For AlN (wurtzite), which pressure gives a basal-plane thermal expansion coefficient at 300 K of 4.0 ×10⁻⁶/K? A result within 0.1 ×10⁻⁶/K counts. We find out with PET-OMAD-S in UPET 0.3.1. Only a fixed set of settings can be run: 0, 5, 10, 15 and 20 GPa.

Our first setting is 0 GPa. It gives 4.2 ×10⁻⁶/K. The first run sat at one end of the settings, and the value was too high. There is nowhere to go but the other way. So the next run uses 5 GPa, which gives 4.0 ×10⁻⁶/K. Good, that is within the tolerance. No more runs are needed.